# Finding the pressure that gives ZrNCl (R-3m) the mean nearest-neighbour distance we want

The question here is at which pressure the mean nearest-neighbour distance of ZrNCl (R-3m) reaches 2.3254 Å, within 0.0010 Å. We'll answer it with vdW-DF-cx calculations in SIESTA. We can only run it at 0, 1.5, 3 and 4.5 GPa, so those are the settings to pick from.

The first run, at 0 GPa, gives 2.3337 Å.
We know that pressure usually brings the atoms closer together. With the current value too high, the sensible next step is 1.5 GPa, and that gives 2.3259 Å.
This is close enough to 2.3254 Å, within the tolerance, so the search is done after two runs.